**Finding the shear strain between [100] and [001] that gives TaP (I4_1md) a set mean nearest-neighbour distance**

The aim is to find the shear strain between [100] and [001] that gives TaP (I4_1md) a mean nearest-neighbour distance of 2.5032 Å, to within 0.0006 Å. We run calculations with PBEsol in VASP to find it. Only the following settings are possible for the runs: 0, +1.12, +2.25 and +3.38 %.

At 0 %, the first run gives 2.5116 Å. The search started at one end of the range, and the result was too high. That leaves only the settings on one side. I chose +1.12 % for the next run. The result was 2.5074 Å.

A straight line through the last two runs reaches the target at about +2.2 %. The nearest setting we can use is +2.25 %. It gives 2.5034 Å. This is within the tolerance, and the search is finished.